Calculations with PET-OMAD-S+D3(BJ) in UPET 0.3.1 show at which biaxial strain in the (001) plane the volume per atom of Mo4Te5S3 (Pm) comes to 21.20 Å³, within 0.07 Å³. The calculations can be done at -1.5, 0, +1.5 and +3 % only.

A first run at -1.5 % gives 20.30 Å³. The current result is too low. Because stretching a crystal usually gives it more volume, the search turned to +1.5 %, which gave 21.16 Å³. The result lies within the tolerance. No further runs are needed.